Finding the strain along [001] under uniaxial stress that gives La2LuYO6 (Pm) a wanted volume per atom

The task: find the strain along [001] under uniaxial stress at which La2LuYO6 (Pm) has a volume per atom of 15.13 Å³, to within 0.01 Å³. Each run is a PBE calculation in VASP. Only the settings -3, -2, -1 and 0 % are available for runs.

The search begins at 0 %, which gives 15.04 Å³. The first result, taken at an end of the range, was too low. That leaves settings on one side only, so we go on with -1 %, which yields 15.08 Å³. A linear estimate from the last two runs points to about -2.2 %, so we run at -2 %, the closest setting, and get 15.13 Å³. This is within the tolerance, so the search stops here.